So, for ZnGa2CdCu2S6 (P1), we're looking for the biaxial strain in the (001) plane where the density comes out at 4.420 g/cm³, within 0.010 g/cm³. Each run is an r2SCAN calculation in the unnamed plane-wave code. Before guessing, remember that the setting can only be -2.4, -1.2, 0, +1.2 and +2.4 %, because those are the runs we are able to do.

We start at 0 % and get 4.453 g/cm³. Here is the reasoning. The value is too high, and stretching a crystal usually lowers its density. Following that, we pick +2.4 % and get 4.313 g/cm³. Somewhere between 0 % and +2.4 % the target must be crossed, so we take +1.2 % and get 4.382 g/cm³. No available setting works. The target of 4.420 g/cm³ lies between the results for 0 % and +1.2 %, two neighbouring settings, yet both miss the tolerance. Of the two, 0 % is closest with 4.453 g/cm³. Drawing a line between them, we would hit the target near +0.6 %.

Here are all the runs from above, listed in the order they were done.

| strain (%) | density (g/cm³) |
|---|---|
| 0 | 4.453 |
| 2.4 | 4.313 |
| 1.2 | 4.382 |